For MgZn3O4 (Pm), the share of Zn replaced by Cd is varied until the lattice parameter b comes to 3.2669 Å, within 0.0100 Å. The calculations use PBEsol in VASP. The choice of setting is restricted to 0, 16.7, 50, 83.3 and 100 %.

A first calculation at 50 % yields 3.3372 Å.

Since one run cannot show the direction, and the value is above the target, the next run is at 0 %. It yields 3.2370 Å.

From the last two runs, a linear estimate gives roughly 15 %. The closest setting that can be used is 16.7 %. It yields 3.2669 Å.

That meets the target of 3.2669 Å. Search complete.